Searching crystals that contain cobalt for a target volume per atom

To find a crystal with a volume per atom of 11.45 Å³ (tolerance 0.20 Å³) among 13 crystals that contain cobalt, we calculated candidates individually with AM05 in VASP.

Known values of the mean atomic mass for all candidates are given in the following table.

| candidate | structure | mean atomic mass (u) |
|---|---|---|
| CoPd3Te2Se2 | P3m1 | 98.9 |
| CoPd | WC type | 82.7 |
| Ti3Co3SiGe2 | P-6 | 54.9 |
| TiNbAl2Co4 | P4/mmm | 53.8 |
| CoPdGe | P4/nmm | 79.3 |
| GaCo | CsCl type | 64.3 |
| ZrCo6Si2Ge4 | P-6m2 | 60.9 |
| NbAl2CoNi2 | Amm2 | 53.9 |
| CoPdO2 | R-3m | 49.3 |
| CoCu2Ag | Pmm2 | 73.5 |
| CoPtO2 | R-3m | 71.5 |
| Hf3Co3Si2Ge | P-6 | 93.5 |
| InCo3C | Pm-3m | 60.7 |

Earlier results for crystals that contain cobalt show that those with a higher mean atomic mass mostly have a larger volume per atom, and this trend guided the choice of candidates. The first candidate, Hf3Co3Si2Ge, gives a volume per atom of 14.17 Å³. Next, CoCu2Ag was chosen for its lower mean atomic mass of 73.5 u, since the previous value was too high. It yields 12.55 Å³. Following the linear estimate of about 59.9 u for the mean atomic mass, the next candidate was InCo3C (60.7 u), which yields 10.75 Å³. From the last two results, a straight line meets the target at a mean atomic mass of roughly 65.7 u. Among those left, GaCo is nearest with 64.3 u, and its result is 11.42 Å³. The target is reached for GaCo, at 11.42 Å³, after four runs in total.